The aim here is to find the share of Ge replaced by In at which GeS (Pnma) has a distance to the site's neighbours of 2.686 Å, within 0.005 Å, using rev-vdW-DF2 calculations in VASP 6.6.1. Calculations can be carried out only at 0, 6.25, 12.5 and 25 %, so any answer is restricted to these settings.

We start at 6.25 %, which gives 2.670 Å. This is too low, and one run does not show which way to go, so a second run is made at 25 %. It gives 2.715 Å. A linear estimate from the last two results puts the target at roughly 12.9 %, so the next run is at 12.5 %. It gives 2.696 Å. The search ends without a match. Settings 6.25 % and 12.5 % are adjacent and bracket 2.686 Å, yet both results fall outside the tolerance. Of the two, 12.5 % comes closest with 2.696 Å, and linear interpolation places the target at roughly 10.1 %.